A target ionisation energy among films with (10-10) faces

So here's the problem: of 14 films with (10-10) faces, which one has an ionisation energy of 4.2 eV, to within 0.1 eV? We'll compute the ionisation energy one candidate at a time, with PBE in CP2K.

We can start from what earlier calculations tell us, namely the band gap of each candidate:

```
candidate          crystal structure                     film  band gap (eV)
ZnS(10-10)                    P6_3mc                   13.3 Å          1.838
MgZnO2(10-10)                   R-3m                    4.4 Å          0.870
MgS(10-10)                    P6_3mc                    3.5 Å          1.084
Mg5ZnO6(10-10)                  P31m                    9.9 Å          2.751
NaSrP(10-10)                   P-62m                   20.0 Å          0.626
Zn4CdO5(10-10)                     –  14 Å, Cd at the surface          0.443
Sc2InN3(10-10)                     –   11 Å, N at the surface          0.331
BP(10-10)                          –    8 Å, B at the surface          0.708
AlGa2In3N6(10-10)               P31m                    5.1 Å          0.583
InP(10-10)                  wurtzite                   14.4 Å          0.828
V2Tl4O7(10-10)                 P-3m1                   15.8 Å          2.677
AlN(10-10)                  P6_3/mmc                   17.2 Å          1.878
ZnO(10-10)                         –  11 Å, Zn at the surface          0.928
GeSn(10-10)                    P-3m1          3.8 Å, H-capped          0.401
```

For films with (10-10) faces, the band gap and the ionisation energy have mostly risen together in earlier results: a larger band gap, a higher ionisation energy. That tells us where to look next. The first candidate is InP(10-10), which gives 5.3 eV. The value is above the target, so we move to GeSn(10-10), with its smaller band gap of 0.401 eV. It gives 4.3 eV. That is within the tolerance, so this crystal is the one we were looking for, found after two runs.